This brief searches 14 crystals that contain nitrogen for a Young's modulus of 47.52 GPa within 10.00 GPa. Candidates are calculated one by one with PET-OMat-S in UPET.

The table sets out the formation energy of every candidate, as known from earlier calculations.

| candidate | formation energy (eV/atom) |
|---|---|
| GaIn7Sb7N (Cm) | -0.01 |
| Zr4NbN5 (Immm) | -1.64 |
| Hf2TiTaN4 (Cmmm) | -1.58 |
| TaNb2CN2 (Amm2) | -0.91 |
| Y2Sc4AlN7 (R3m) | -1.73 |
| Mg3Zn3N4 (P2/m) | -0.34 |
| Mg4ZrSi2SnN8 (P1) | -1.02 |
| HfVN2 (P4/mmm) | -1.38 |
| Nb6CN5 (P2/m) | -0.87 |
| Hf2Cr3N5 (I4/mmm) | -0.97 |
| Y2Ga9InN12 (P1) | -0.56 |
| Zr3TaN4 (R-3m) | -1.60 |
| HfTi4N5 (Immm) | -1.78 |
| Ti2Mo2CN (Imm2) | -0.63 |

Earlier results suggest that, within crystals that contain nitrogen, the Young's modulus is mostly lower where the formation energy is higher. This informs the next choice.

Starting with Nb6CN5, the calculated Young's modulus is 274.45 GPa. As the value is above the target, GaIn7Sb7N is chosen next for its higher formation energy of -0.01 eV/atom. It yields 46.11 GPa. That matches the target of 47.52 GPa within the tolerance, so this is the crystal looked for, found after two runs.